### Matching a target formation energy within crystals of 5 elements

The question is which of 11 crystals of 5 elements has a formation energy of −2.47 eV/atom, within 0.10 eV/atom. The formation energy is calculated with SevenNet-l3i5 in SevenNet, one candidate at a time.

Already known for all of them, the mean atomic mass is shown in the following table.

\begin{tabular}{lrr}
\hline
candidate & structure & mean atomic mass (u) \\
\hline
YSc3AlInAs6 & Pmm2 & 68 \\
Al12Ni2Rh6Ir3Ru & Fmm2 & 72 \\
TaNb3In2Ge4Sb2 & I4mm & 102 \\
BaLiScTeO6 & F-43m & 41 \\
InNi6SnBiSb & Pmm2 & 92 \\
Ba3ZrNbSnO9 & Amm2 & 57 \\
Al2GaInCu4O8 & C2/m & 39 \\
ZrTiSnPbO6 & Pmm2 & 56 \\
Sr2Ti2As2OF2 & I4/mmm & 53 \\
LaScAlInO6 & I-4 & 42 \\
Li2Ta2SiGeO10 & C2 & 40 \\
\hline
\end{tabular}

Earlier results for crystals of 5 elements show that those with a higher mean atomic mass mostly have a higher formation energy, and this guides the choice of candidates.

First to be calculated is ZrTiSnPbO6, which comes out at −2.35 eV/atom. To bring the result down, a crystal with a lower mean atomic mass is needed, and Sr2Ti2As2OF2, with a mean atomic mass of 53 u, gives −2.41 eV/atom. This result lies within the tolerance, and the crystal is the one sought.